**Search among films that contain oxygen for a wanted ionisation energy**

The question was which of 13 films that contain oxygen would give an ionisation energy of 7.4 eV, with a tolerance of 0.1 eV. Candidates were calculated one after the other with HSE03 in VASP. Structural relaxation had been carried out earlier with PBEsol, and the relaxed structures were used as given.

We started from the band gap of the candidates, which earlier calculations had already provided, as given below.

| candidate | crystal structure | film | band gap (eV) |
|---|---|---|---|
| Sc2O3(0001) | – | 7 Å, O at the surface | 6.4 |
| ZrTiO4(100) | I-4m2 | 3.9 Å | 5.0 |
| CdO(11-20) | wurtzite | 3.6 Å | 2.3 |
| Y2ScAlO6(11-20) | P-6m2 | 7.0 Å | 4.3 |
| Cu2O(111) | Pn-3m | 4.9 Å | 1.8 |
| MgZnO2(110) | P4/mmm | 4.2 Å | 2.5 |
| HfO2(001) | rutile | 6.4 Å | 5.4 |
| AlGaCu2O4(10-10) | P-3m1 | 12.6 Å | 2.1 |
| SiGeN2O(100) | P2_1 | 19.2 Å | 4.2 |
| MgTiO3(0001) | – | 9 Å, Mg at the surface | 5.0 |
| TiSiO4(100) | Cmmm | 15.6 Å | 2.2 |
| MgTi2SnO6(0001) | – | 9 Å, Sn at the surface | 3.8 |
| Bi2SO2(100) | I4/mmm | 7.6 Å | 2.3 |

Among films that contain oxygen, earlier results indicated that the ionisation energy was mostly higher where the band gap was larger. The search was guided by this.

1. The search began with Bi2SO2(100). Its ionisation energy was calculated as 5.3 eV.
2. Because the last result was too low, MgTiO3(0001), with a larger band gap of 5.0 eV, was calculated next and gave 6.9 eV.
3. A linear estimate based on the last two results gave a band gap of about 5.8 eV. HfO2(001), with 5.4 eV, came nearest of the candidates left and gave 7.4 eV.

This was the crystal in question, found after three runs.